# The biaxial strain in the (001) plane at which VFe (CsCl type) reaches the wanted volume per atom

We looked for the biaxial strain in the (001) plane that brings the volume per atom of VFe (CsCl type) to 11.540 Å³, with a tolerance of 0.005 Å³, using PBEsol in GPAW. Only the settings -1.5, -1, -0.5 and 0 % were possible for the runs.

At 0 %, the result is 11.570 Å³. Our current value is too high. From physics we expect that stretching a crystal usually gives it more volume. Following that, we chose -0.5 %, and it gave 11.539 Å³. We stopped here, since this result is within the tolerance. In total the search took two runs.